**Determination of the pressure that yields a prescribed mean nearest-neighbour distance in Fe2Co3Au3 (Pmmm)**

A sequence of runs with PET-OMat-S in UPET 0.3.1 is carried out to identify the pressure at which the mean nearest-neighbour distance of Fe2Co3Au3 (Pmmm) equals 2.54 Å within 0.01 Å. The settings considered here are restricted to 0, 4, 8 and 16 GPa.

A first calculation at 4 GPa gives 2.61 Å. It is known that pressure usually brings the atoms closer together. With the current value too high, the calculation was therefore repeated at 16 GPa, which yielded 2.54 Å. With this value, the target of 2.54 Å is met within the tolerance, so the search was ended after two runs.